## Screening of crystals of three elements by band gap

A crystal with a band gap of 1.096 eV, to within 0.200 eV, is to be found among 13 crystals of three elements. Each candidate is calculated in turn with HSE06@PBE in GPAW 26.7.0. The structures used here were obtained beforehand by relaxation with PBEsol.

For all candidates, the mean atomic mass is known beforehand. The values are listed below.

```
candidate         mean atomic mass (u)
In3P2N (Cmc2_1)                     70
GaInO3 (R32)                        47
Ga2CS (R3m)                         46
CdAg6Cl8 (Fm-3m)                    70
Na3AsS3 (R3c)                       34
Zn3HgS4 (Cm)                        66
Na3GaO3 (C2/m)                      27
K4NaCl5 (I4/m)                      36
Ge5SnC6 (P31m)                      46
ZrSiO4 (C2/m)                       31
Al6AsP5 (Cm)                        33
MgZnO2 (Pmm2)                       30
Al3Ga2P5 (C2)                       38
```

In the earlier results for crystals of three elements, the band gap was mostly smaller for crystals whose mean atomic mass is higher. This trend guided the order in which candidates were examined.

First, Al6AsP5 is calculated, giving a band gap of 2.229 eV. The last value lies above the target. Moving to a higher mean atomic mass, Ga2CS (46 u) is calculated, and 1.705 eV is obtained. A straight line through the last two results puts the target at a mean atomic mass of about 61 u. Of the remaining candidates, Zn3HgS4 comes closest with 66 u, and it gives 2.297 eV. The result for Zn3HgS4 has moved away from the target, against the rule of thumb, so the mean atomic mass is not all that counts. The search is continued. Since the value is too high, a candidate with a higher mean atomic mass is chosen. In3P2N (70 u) gives 1.042 eV. The target of 1.096 eV is matched within the tolerance by this crystal, and the search was closed after four runs.